### Screening crystals of space group P4/mmm by maximum zone-centre phonon frequency without LO shift

We are looking among 10 crystals of space group P4/mmm for one with a maximum zone-centre phonon frequency without LO shift of 146.0 cm⁻¹, give or take 20.0 cm⁻¹. Candidates are calculated one by one with PBEsol in VASP. Here is the known mean atomic mass for every candidate.

| candidate | mean atomic mass (u) |
|---|---|
| Rb2MgZnF6 | 37 |
| Mg3ZnO4 | 25 |
| Ca2TaAlO6 | 38 |
| NbVMo2 | 84 |
| Mg2SeS | 40 |
| Rb2IBr | 94 |
| Ba2HfTiO6 | 60 |
| Hf2CN | 96 |
| CdPbSeS | 108 |
| HfNbN2 | 75 |

Among crystals of space group P4/mmm, those with a higher mean atomic mass mostly have a lower maximum zone-centre phonon frequency without LO shift, judging by earlier results. That shapes which candidate we try.

1. We start with NbVMo2. Its maximum zone-centre phonon frequency without LO shift is 284.3 cm⁻¹.
2. That is too high, so we move to a crystal with a higher mean atomic mass: Hf2CN, at 96 u. It gives 555.0 cm⁻¹.
3. The result for Hf2CN moved away from the target, against the rule of thumb, so mean atomic mass is clearly not the whole story. We carry on. Since the value is too high, we try CdPbSeS, which has a higher mean atomic mass of 108 u. Result: 142.5 cm⁻¹.

This one is within tolerance: CdPbSeS comes out at 142.5 cm⁻¹ against a target of 146.0 cm⁻¹, found in three runs.